# Searching among crystals of space group I-4m2 that contain selenium for a chosen elastic constant C13

This search runs through 12 crystals of space group I-4m2 that contain selenium, one calculation at a time, until one has an elastic constant C13 of 36.94 GPa, within 0.60 GPa. All calculations use PBEsol in VASP. The table below gives the volume per atom for each candidate, taken from earlier calculations.

| candidate | volume per atom (Å³) |
|---|---|
| Zn2HgTe2Se | 28.06 |
| Cd5TeSe2S2 | 27.89 |
| Zn2HgSe2S | 23.28 |
| Cd2HgSeS2 | 26.16 |
| Be2Cd3Se4S | 22.55 |
| Cd3SeS2 | 25.91 |
| Cd5Te4Se | 32.96 |
| Be5SeS4 | 14.70 |
| Zn3Se2S | 21.31 |
| Cd3Se2S | 27.05 |
| Hg3Se2S | 27.82 |
| Mg3Be2Se4S | 21.40 |

Among crystals of space group I-4m2 that contain selenium, a larger volume per atom has mostly gone together with a lower elastic constant C13 in earlier results, and the search makes use of this.

1. Starting with Zn3Se2S, we find an elastic constant C13 of 57.01 GPa.
2. Too high, so we move to a larger volume per atom. The choice is Cd5Te4Se, whose volume per atom is 32.96 Å³, and its result is 37.06 GPa.

The target of 36.94 GPa has now been reached closely enough, and this crystal ends the search after two runs.